**Target lattice parameter a for Rh (fcc): search over pressure**

The aim is to find the pressure at which Rh (fcc) has a lattice parameter a of 3.777 Å, to within 0.003 Å. Calculations use MEAM in LAMMPS. Only the settings 0, 5, 10 and 15 GPa can be computed, and the search is restricted to them.

A first run at 15 GPa yields 3.738 Å. Setting 10 GPa is tried next and gives 3.757 Å. The choice follows from the last result being too low, since pressure usually shortens the lattice parameters. The straight line through the last two results meets the target at roughly 4.7 GPa. Running at the nearest setting, 5 GPa, gives 3.778 Å. The result is close enough to 3.777 Å, and no further runs are needed.